# Screening crystals that contain aluminium for a chosen density

Which of 10 crystals that contain aluminium has a density of 2.537 g/cm³, within 0.100 g/cm³? The search answers this by calculating one candidate at a time with PBE in VASP. Each candidate appears below with its known mean atomic mass.

| candidate | structure | mean atomic mass (u) |
|---|---|---|
| Sc3AlP | Pm | 39 |
| Al4Cu | I4/mmm | 34 |
| Al2SiF2 | I4/mmm | 24 |
| Al2BN3 | R-3m | 18 |
| Al3B2As | P4mm | 30 |
| AlN | I-43m | 20 |
| AlAs4 | I4/mmm | 65 |
| Sr2AlO | Pmm2 | 55 |
| AlGa3Sb2 | P-4m2 | 80 |
| LuAlAs2 | R-3m | 88 |

The choice of candidates is guided by earlier results. For crystals that contain aluminium, those with a higher mean atomic mass mostly have a higher density.

Al4Cu is calculated first. It gives 3.712 g/cm³.

The target is lower than this. A lower mean atomic mass is needed. AlN, with 20 u, yields 2.590 g/cm³.

This value is close enough to the target. No further crystal is checked.